**Finding a target longitudinal speed of sound among crystals that contain titanium**

This search goes through 11 crystals that contain titanium until one reaches a longitudinal speed of sound of 7.73 km/s within 0.10 km/s. Calculations use PBEsol in Quantum ESPRESSO, one candidate at a time.

The mean atomic mass of each candidate is already known:

```
candidate    structure  mean atomic mass (u)
Zr2TiB6           R-3m                  32.8
HfTi3Ni4Si4      P-43m                  55.8
TiNbMo2           Cmmm                  83.2
TiAl3Ru4         Im-3m                  66.6
TiNbAsC         P4/mmm                  56.9
TiAlCu2        Heusler                  50.5
Zr3TiN4          Pm-3m                  47.2
Ti3Cu            Pm-3n                  51.8
TiSiN2O             Cc                  24.0
Ti2Pt2SiGe       P-4m2                  97.8
TiP          rock salt                  39.4
```

For crystals that contain titanium, earlier results link a higher mean atomic mass to a lower longitudinal speed of sound in most cases. This trend guides which candidate is tried next.

Starting with TiNbMo2, we obtain a longitudinal speed of sound of 5.87 km/s. The value falls short. HfTi3Ni4Si4, with a lower mean atomic mass of 55.8 u, is tried next and gives 6.84 km/s. Joining the last two results by a straight line gives a mean atomic mass of about 30.7 u. Zr2TiB6, with 32.8 u, is nearest among those left and yields 10.08 km/s. A straight line through the last two results puts the target at a mean atomic mass of about 49.5 u. Of the remaining candidates, TiAlCu2 comes nearest (50.5 u) and gives 6.11 km/s. A linear estimate from the last two results points to a mean atomic mass near 43.3 u. The closest remaining candidate is TiP, at 39.4 u, with a result of 7.82 km/s. This is the crystal the search was looking for.